### Selecting from indium vacancies in crystals that contain arsenic by defect formation energy

There are 12 candidates, all of them indium vacancies in crystals that contain arsenic. We want one with a defect formation energy of 2.67 eV, accurate to 0.06 eV. The calculations use PBEsol, run in VASP. We already know the outward shift of the neighbours for every candidate from earlier calculations. They are collected in the following table.

```json
[
  {"candidate": "In2AsP", "crystal structure": "Pmm2", "defect": "In vacancy (site 6 of 6), cell of 23 atoms", "mean outward shift of neighbours (Å)": -0.59},
  {"candidate": "AlIn4As4P", "crystal structure": "Cm", "defect": "In vacancy (site 1 of 4), cell of 29 atoms", "mean outward shift of neighbours (Å)": -0.39},
  {"candidate": "AlInAs2", "crystal structure": "P-4m2", "defect": "In vacancy, cell of 31 atoms", "mean outward shift of neighbours (Å)": -0.32},
  {"candidate": "In2SbAs", "crystal structure": "R3m", "defect": "In vacancy (next to 3 As and 1 Sb), cell of 31 atoms", "mean outward shift of neighbours (Å)": -0.38},
  {"candidate": "GaIn4Sb3As2", "crystal structure": "R3m", "defect": "In vacancy (next to 1 As and 3 Sb), cell of 29 atoms", "mean outward shift of neighbours (Å)": -0.56},
  {"candidate": "AlGaIn2Sb2As2", "crystal structure": "Pmm2", "defect": "In vacancy, cell of 31 atoms", "mean outward shift of neighbours (Å)": -0.41},
  {"candidate": "In8As7P", "crystal structure": "I-42m", "defect": "In vacancy (next to 3 As and 1 P), cell of 31 atoms", "mean outward shift of neighbours (Å)": -0.32},
  {"candidate": "InPd5As", "crystal structure": "P4/mmm", "defect": "In vacancy, cell of 27 atoms", "mean outward shift of neighbours (Å)": -0.03},
  {"candidate": "GaIn3As3P", "crystal structure": "Pmm2", "defect": "In vacancy (next to 4 As), cell of 31 atoms", "mean outward shift of neighbours (Å)": -0.44},
  {"candidate": "Ga2In3As5", "crystal structure": "R3m", "defect": "In vacancy (site 2 of 3), cell of 29 atoms", "mean outward shift of neighbours (Å)": -0.43},
  {"candidate": "In4As3P", "crystal structure": "R3m", "defect": "In vacancy (site 3 of 4), cell of 31 atoms", "mean outward shift of neighbours (Å)": -0.23},
  {"candidate": "Al2In3SbAs4", "crystal structure": "R3m", "defect": "In vacancy (site 2 of 3), cell of 29 atoms", "mean outward shift of neighbours (Å)": -0.43}
]
```

For indium vacancies in crystals that contain arsenic, earlier results link the outward shift of the neighbours to the defect formation energy. A larger outward shift of the neighbours mostly comes with a higher defect formation energy. The search follows this trend.

1. The first candidate is the In vacancy in AlGaIn2Sb2As2. Its defect formation energy comes out as 2.14 eV.
2. That value is too low. A larger outward shift of the neighbours should help, so we try the In vacancy in AlInAs2 (-0.32 Å). The result is 3.46 eV.
3. A straight line through the last two results puts the target at an outward shift of the neighbours of about -0.37 Å. Of the remaining crystals, the In vacancy in In2SbAs comes nearest, with -0.38 Å. It gives 2.66 eV.

That is close enough to 2.67 eV. This crystal is our answer.